For GeTe (R3m), the share of Ge replaced by Sn is sought at which the volume per atom comes to 25.32 Å³ (within 0.20 Å³). Calculations with LDA in GPAW were used for this. Apart from 0, 25, 50, 75 and 100 %, no settings are accessible to the runs.

The first run, at 25 %, gives 26.77 Å³. As the result is too high and the direction is not yet clear from one point, 0 % was tried as well. This gives 25.41 Å³. The target of 25.32 Å³ is thus met within tolerance, and the search stops here.